# Locating a target value of density among crystals that contain tin

The aim of this search is to identify, among 11 crystals that contain tin, one whose density equals 5.2 g/cm³ to within 0.1 g/cm³. Each candidate was calculated individually with tblite 0.8.0 at the GFN1-xTB level. The following table gives the known mean atomic mass for every candidate.

| candidate | mean atomic mass (u) |
|---|---|
| Ge3Sn5 (Cm) | 101.4 |
| Ge7Sn (I-42m) | 78.4 |
| SiGe6Sn (R3m) | 72.8 |
| Si2GeSn5 (I-42m) | 90.3 |
| Si2GeSn (Fmm2) | 61.9 |
| Ge3Sn2 (Cm) | 91.1 |
| Si3Ge5Sn2 (C2) | 68.5 |
| Si14GeSn (P-42m) | 36.5 |
| Si7Sn (Amm2) | 39.4 |
| Si4GeSn3 (Fmm2) | 67.6 |
| Si7Sn5 (Cm) | 65.8 |

For crystals that contain tin, earlier calculations indicate that the density is mostly higher where the mean atomic mass is higher. This relation informed the order in which candidates were examined.

We began with SiGe6Sn, obtaining a density of 4.8 g/cm³. Being below the target, this result points to a higher mean atomic mass. Ge7Sn, with 78.4 u, was therefore calculated next and gives 5.2 g/cm³. This is the crystal sought, identified after two runs.